### Biaxial strain in the (001) plane required for a target volume per atom in CaLaAuSi3 (Amm2)

To find the biaxial strain in the (001) plane giving CaLaAuSi3 (Amm2) a volume per atom of 22.051 Å³ (tolerance 0.030 Å³), a series of r2SCAN calculations was run in VASP. Settings other than -2.25, -1.5, -0.75 and 0 % cannot be run.

Run 1 at -0.75 % gives 21.799 Å³. The current result is too low. Since stretching a crystal usually gives it more volume, the next run uses 0 %, on the side this indicates. It gives 22.032 Å³. This meets the target of 22.051 Å³ within the tolerance, and the search stops here.